## Screening films with (100) faces that contain oxygen for a given ionisation energy

The aim is to find, among 11 films with (100) faces that contain oxygen, a crystal with an ionisation energy of 9.01 eV, to within 0.10 eV. Each candidate is calculated in turn with HSEsol in VASP. The crystal structures were relaxed beforehand with PBEsol.

Earlier calculations give the band gap of each candidate:

```
candidate       crystal structure                    film  band gap (eV)
HfTiO4(100)                    C2                   9.7 Å           4.59
Bi2SeO2(100)               I4/mmm                   7.7 Å           2.11
ZrTiO4(100)                 I-4m2                   7.8 Å           4.57
SiO2(100)                  rutile                  18.9 Å           6.47
TiO2(100)                P4_2/mnm                   6.9 Å           3.71
Mg2Si2SO5(100)                  –  12 Å, S at the surface           3.68
MgSiO3(100)                     –  12 Å, O at the surface           6.33
SiGeO4(100)               P-42_1m                   8.6 Å           4.88
TiSiO4(100)                  Cmmm                  12.5 Å           2.74
SnO2(100)                  rutile                   4.8 Å           3.25
Al2O3(100)                   C2/m                  11.5 Å           6.14
```

For films with (100) faces that contain oxygen, earlier results show band gap and ionisation energy mostly rising together: a larger band gap usually means a higher ionisation energy. I pick candidates accordingly.

The search begins with ZrTiO4(100), with an ionisation energy of 7.89 eV.

The result is below the target. Next is Al2O3(100), whose band gap is larger at 6.14 eV. It gives 8.28 eV.

Since the value falls short, I move to a larger band gap and choose SiO2(100) (6.47 eV). The result is 9.96 eV.

A straight line through the last two results puts the target at a band gap of about 6.28 eV. Of those left, MgSiO3(100) comes nearest (6.33 eV), and it gives 9.08 eV.

This is the crystal I was looking for, so the search ends here.